**Setting the formation energy of Ta2O5 (C2/c) by variation of share of Ta replaced by V**

Calculations with BEEF-vdW, performed in VASP 6.6.1, were used to establish at which share of Ta replaced by V the formation energy of Ta2O5 (C2/c) came to -2.7096 eV/atom within a tolerance of 0.0300 eV/atom. The calculations were restricted to 0, 25, 50, 75 and 100 %, and no other settings were available.

A first calculation was carried out at 50 % and gave -2.5348 eV/atom. Being too high, the result called for a second run, since one run alone did not indicate the direction. At 0 %, the value was -2.8709 eV/atom.

The last two results, joined by a straight line, pointed to roughly 24 %. Since 25 % was the nearest available setting, the run was made there, giving -2.6972 eV/atom. The value was within the tolerance, so the search concluded after three runs.